The aim was to find the biaxial strain in the (001) plane at which the density of GaInP2 (Cm) came to 4.40 g/cm³, within 0.01 g/cm³. The runs used PET-OMat-S in UPET. Only a fixed set of settings was available for the simulations: -1, -0.5, 0, +0.5 and +1 %.

A first calculation at +1 % yielded 4.30 g/cm³. With the current value too low, the search drew on a basic fact: stretching a crystal usually lowers its density. Following it, the next run was made at +0.5 % and gave 4.32 g/cm³. A straight line through the last two runs reached the target at about -1.50 %. The nearest available setting was -1 %, which gave 4.40 g/cm³. The value was within the tolerance of the target, which ended the search after three runs.